We determine the pressure at which the lattice parameter b of Al2AsP (Cm) reaches 3.85 Å to within 0.01 Å, using PBEsol calculations performed with VASP. In the present work, only the settings 0, 1.5, 3 and 6 GPa were accessible to calculation.

The search starts at 0 GPa and returns 3.94 Å. The current value is too high. As pressure usually shortens the lattice parameters, the appropriate next setting is 1.5 GPa, for which the calculation returned 3.92 Å. A linear estimate based on the last two runs places the target near 6.7 GPa. The closest available setting is 6 GPa, which yields 3.86 Å. This value lies within the tolerance, and the search therefore ends after three runs.

All runs described above are collected in the table below, in chronological order.

| pressure (GPa) | b (Å) |
|---|---|
| 0 | 3.94 |
| 1.5 | 3.92 |
| 6 | 3.86 |